The goal is a band gap of 2.14 eV for PbTiO3 (P4mm), within 0.01 eV. The setting varied is the biaxial strain in the (100) plane. Calculations use mBJ in VASP 6.6.1. The calculations start from structures that had already been relaxed with PBEsol. Only the settings -1.5, -0.75, 0, +0.75 and +1.5 % are available for runs.

The first run is at 0 %. It gives 2.22 eV.

The first value exceeds the target. To find the direction, a second run is made at -0.75 %. Its result is 2.18 eV.

A straight line through the last two runs reaches the target at about -1.50 %. The nearest available setting is -1.5 %. The run at -1.5 % gives 2.14 eV.

This meets the tolerance. The workflow ends the search.